This search looks through 8 crystals of three elements for an effective electron mass of 0.169 mₑ, within 0.010 mₑ. I ran r2SCAN+D4 calculations in the unnamed plane-wave code for one candidate after another.

I start from the minimum direct gap of the candidates, which earlier calculations have already determined. The values are listed below.

```
candidate  structure  minimum direct gap (eV)
SrCd2O3         Immm                    1.160
In4Se3S         P3m1                    0.922
Al2Se2S         Imm2                    2.686
Li3SI             R3                    4.141
Ga2Se2S         Imm2                    1.919
LiAlS2      P6_3/mmc                    2.841
Ag2SO4          Fddd                    1.964
In2Se2S         Imm2                    1.244
```

Earlier results for crystals of three elements show that those with a larger minimum direct gap mostly have a larger effective electron mass. I use this to guide the choice.

I began with Ga2Se2S, whose effective electron mass I calculated as 0.192 mₑ. Since the value exceeds the target, I took In2Se2S, whose minimum direct gap is smaller at 1.244 eV. The result was 0.164 mₑ. That matches the target of 0.169 mₑ within the tolerance, so this is the crystal I was after.